Among 10 point defects in crystals that contain germanium, one is sought whose maximum gap near the Fermi level equals 2.720 eV to within 0.100 eV. Candidates are calculated in turn with PBEsol, using GPAW 26.7.0. Previous calculations have established the distance to the site's neighbours of all candidates. The values are collected in the table that follows.

| candidate | crystal structure | defect | mean distance to neighbours (Å) |
|---|---|---|---|
| GeBiSbTe4 | – | Si-doped, sheet, cell of 28 atoms | 2.9012 |
| Si7Ge5 | Cm | 4.76% Al | 2.4390 |
| Si9Ge5 | R3m | As-doped, cell of 42 atoms | 2.4295 |
| SiGe3 | P-4m2 | P-doped, cell of 32 atoms | 2.4253 |
| Si11Ge3 | R3m | As-doped, cell of 42 atoms | 2.4381 |
| Si9Ge7 | Pm | Al-doped, cell of 32 atoms | 2.4479 |
| Si3Ge7 | R3m | Sb-doped, cell of 30 atoms | 2.6282 |
| GeAsSe | – | Al-doped, sheet, cell of 24 atoms | 2.4472 |
| Si2Ge3SnN8 | Pm | 11.1% Al | 1.8898 |
| SiGeO4 | Pmmm | Al-doped, cell of 36 atoms | 1.8693 |

The choice follows a trend seen in earlier results for point defects in crystals that contain germanium, in which a larger distance to the site's neighbours mostly goes with a smaller maximum gap near the Fermi level. The first calculation concerns P-doped SiGe3, and the result is 0.253 eV. A smaller distance to the site's neighbours is called for, as the last value was too low. For Al-doped SiGeO4, with a distance to the site's neighbours of 1.8693 Å, the calculation gives 3.117 eV. A straight line through the preceding two results points to a distance to the site's neighbours of about 1.9464 Å. The candidate nearest this value is Si2Ge3SnN8 with 11.1% Al (1.8898 Å), for which 2.231 eV is obtained. The search is concluded with a negative result. According to the results so far and the rule applied, the distance to the site's neighbours of the sought crystal ought to lie in the interval from 1.8693 Å to 1.8898 Å. Every untried candidate lies outside it. The closest value recorded is 3.117 eV, for Al-doped SiGeO4.